**Search over thickness of a film with (110) faces for a target band gap in CdSe (zinc blende)**

We search for the thickness of a film with (110) faces at which the band gap of CdSe (zinc blende) reaches 2.245 eV within 0.040 eV, using HSE06@PBE calculations in GPAW 26.7.0. The crystal structures come from a prior relaxation with r2SCAN. The available settings are limited to 4.3, 6.5, 8.7 and 10.9 Å.

Our starting point is 8.7 Å, with a result of 2.099 eV. The result lies below the target, so we probe 6.5 Å to see which way the value moves. This run gives 2.223 eV. This value is within the tolerance, which ends the search.